Using VASP 6.6.1 with PBE+D3(BJ), runs at several settings were made to find the strain along [1-100] under uniaxial stress at which the volume per atom of GaTlTeSe (P-6m2) is 29.825 Å³, within 0.009 Å³. Only the settings -2.25, -1.5, -0.75 and 0 % were available for the runs.

At 0 %, the first calculation gives 29.885 Å³. Physics gives a clear hint here: stretching a crystal usually gives it more volume. With the value too high, the next setting to try was -0.75 %, and it produced 29.828 Å³. That is within the tolerance, so this run concluded the search.